Biaxial strain in the (100) plane needed for a given minimum direct gap in BaTiO3 (Amm2)

Which biaxial strain in the (100) plane gives BaTiO3 (Amm2) a minimum direct gap of 2.697 eV, within 0.040 eV? Runs with LDA in ABINIT settle it. The crystal structures were relaxed beforehand with PBEsol. The available settings are -2, -1, 0, +1 and +2 %, and no others can be run.

At -2 % the result is 2.051 eV. Starting at the extreme setting left a value that is too low. Every remaining setting lies on one side. The next run uses 0 % and gives 2.474 eV.

A straight line through the two latest runs points to about +1.1 %. The run at +1 %, closest to it, gives 2.680 eV. Close enough to the target. Search finished after three runs.